Target: a volume per atom of 30.56 Å³ for RbLaS2 (R-3m), with a tolerance of 0.10 Å³. We vary the biaxial strain in the (10-10) plane and calculate each case with PBEsol in CP2K 2026.2. Any run has to use one of -2.4, -1.2, 0, +1.2 and +2.4 %. Settings in between are not available.

Run one, at +2.4 %: 31.06 Å³. The value so far is too high. Since stretching a crystal usually gives it more volume, the next setting to try is 0 %, and it gives 30.08 Å³.

Fit a straight line to the last two results and the target lands at roughly +1.2 %. At +1.2 %, the nearest setting, we get 30.57 Å³. That lands within the tolerance around the target 30.56 Å³, and we stop.